# Using share of In replaced by Ga to adjust the lattice parameter c of InHgPSe (R3m)

The goal is a lattice parameter c of 21.0875 Å for InHgPSe (R3m), with a tolerance of 0.0060 Å. We vary the share of In replaced by Ga and calculate each case with HSE06 in the unnamed code. The choice is restricted. Runs are possible at 0, 7.69, 14.29 and 25 %, and not at values in between.

The first run, at 25 %, gives 20.9809 Å. The opening run, at one extreme of the settings, fell short of the target. Because of this, only settings on one side are left. We try 7.69 % next and obtain 21.0516 Å.

The change helped, yet the target is still ahead. The next run, at 0 %, yields 21.0916 Å. That value is near enough to the target, so we stop after three runs.